# Tuning the formation energy of TaNbN2 (P-6) by share of Nb replaced by V

The aim was to find the share of Nb replaced by V at which the formation energy of TaNbN2 (P-6) came to -1.0866 eV/atom, within 0.0070 eV/atom. The runs used PBE in Quantum ESPRESSO 7.5. Only a fixed set of settings was available for the simulations: 0, 33.3, 66.7 and 100 %.

The first run, at 100 %, gave -1.0457 eV/atom. The first run had used the setting at one end of the range, and its value came out too high. That left only settings on one side, so the next run used 66.7 %, which gave -1.0891 eV/atom.

That settled it. The result lay within the tolerance, and two runs had been enough. An interpolation between the runs put the exact value of -1.0866 eV/atom at about 68.6 %.